Question: which pressure brings the minimum direct gap of NaH (rock salt) to 4.532 eV, within 0.030 eV? Method: PBEsol in GPAW. Calculations can be run at 0, 3, 6 and 12 GPa and at no other settings.

First run: 5.102 eV at 12 GPa. The search began at the end of the range. That first value was too high. So the remaining settings all lie on one side. Next comes 6 GPa, which gives 4.884 eV. The direction was right, the distance too short. A run at 0 GPa gives 4.527 eV. That is within the allowed distance from 4.532 eV. The search is complete. By interpolation, exactly 4.532 eV corresponds to about 0.08 GPa.